The question here is at which biaxial strain in the (001) plane the in-plane stress of SnO (Pmn2_1) reaches 1.0 GPa, within 0.1 GPa. I answered it with r2SCAN+rVV10 calculations in VASP. Keep in mind that we can run it at -2, -1, +1 and +2 %, and at no other setting.

I started at -1 %, which gave -0.5 GPa.

The value so far is too low. Since more stretching needs more tensile stress, the next setting belongs on the side that corrects this, so I tried +2 %, which gives 1.1 GPa.

This result is close enough to 1.0 GPa, so no further runs are needed. The search took two runs in total.

Between the runs, an interpolation puts exactly 1.0 GPa at about +1.81 %.